**Finding the share of S replaced by Te that gives TaS2 (single layer) a chosen lattice parameter a**

At what share of S replaced by Te does the lattice parameter a of TaS2 (single layer) reach 3.403 Å, to within 0.010 Å? We answer this with calculations using PBEsol in VASP 6.6.1. We can carry out runs at 0, 33.3, 66.7, 83.3 and 100 % and at no other settings.

Starting at 100 %, we find 3.614 Å. An extreme setting was used first, and it produced a value above what we want. The search can only go one way from there. The next run, with 83.3 %, gives 3.559 Å. By a straight-line estimate from the two latest runs, we need about 36 %. The closest setting is 33.3 %, which gives 3.409 Å. This is within the tolerance, and the search ends here after three runs.